We search 10 crystals of space group Immm for a crystal whose transverse speed of sound is 3.7 km/s to within 0.1 km/s. Each candidate is calculated separately with PET-OMat-S, using UPET. From earlier calculations we already know the volume per atom of every candidate, as the following table shows.

```
candidate,volume per atom (Å³)
HfTi4N5,10.091
Sc2AlN3,10.603
Zr2Ti2VN5,10.627
InNi2Sb,16.316
Sc2GaN3,11.032
Al4InN5,9.402
CaMg3H8,11.506
AgW3,16.475
Hf3Ti4N7,10.609
V2MoSnO8,11.291
```

Among crystals of space group Immm, a larger volume per atom has mostly gone with a lower transverse speed of sound in earlier results. This guides which candidate to try next.

1. Starting with Hf3Ti4N7, we obtain 3.9 km/s.
2. The result is too high. Going to a larger volume per atom leads us to Zr2Ti2VN5 (volume per atom 10.627 Å³), with a result of 4.6 km/s.
3. With Zr2Ti2VN5, the result moved the wrong way. The rule of thumb is only a rough guide, and the volume per atom is not all that matters. We carry on. Since the result is above the target, the next candidate should have a larger volume per atom. We choose CaMg3H8 (11.506 Å³), which gives 3.8 km/s.

That is within the tolerance, so the search ends with this crystal.